On the choice of biaxial strain in the (001) plane that gives In4Se3S3 (P2/m) a desired strain normal to the plane

The question here is at which biaxial strain in the (001) plane the strain normal to the plane of In4Se3S3 (P2/m) reaches -1.20 %, within 0.30 %, and calculations with SevenNet-0+D3(BJ) in SevenNet 0.13.0 are used to answer it. At our disposal are runs at the settings -3, -1.5, +1.5 and +3 % and at no others, and it is within this set that the answer has to be found.

The first run, at -1.5 %, gives 1.41 %.

It is known that a crystal that is stretched in a plane usually gets thinner across it. With the current value too high, this fixes the side on which the search must continue, and the run with +1.5 % returned -1.31 %.

With this value inside the tolerance, the search comes to an end.